Task: tune the pressure until ZrN (rock salt) has a volume per atom of 11.71 Å³, within 0.02 Å³. All runs are optB88-vdW in VASP 6.6.1. The available settings are limited to 0, 2.5, 5, 7.5 and 10 GPa, and the answer must be sought among these.

We started at 0 GPa and got 12.14 Å³. The value so far is too high. Since pressure lowers the volume per atom, the next run uses 2.5 GPa, which gives 12.03 Å³. A straight line through the last two runs hits the target at about 9.8 GPa. The nearest available setting is 10 GPa, which gives 11.71 Å³. That matches 11.71 Å³ within the tolerance. Search finished.